We look for the pressure that brings the lattice parameter c of YOs2ReSi2 (Cmmm) to 3.845 Å, within 0.001 Å, using PET-OMAD-S calculations in UPET. We can compute the crystal only at 0, 1.5, 3, 4.5 and 6 GPa.

The search opens at 6 GPa with a result of 3.833 Å. The value so far is too low. Since pressure usually shortens the lattice parameters, the next run moves to 4.5 GPa, which gives 3.839 Å. A straight line through the last two runs reaches the target at about 3.0 GPa. The nearest available setting is 3 GPa, and it gives 3.845 Å. The value falls inside the tolerance around the target, which ends the search after three runs.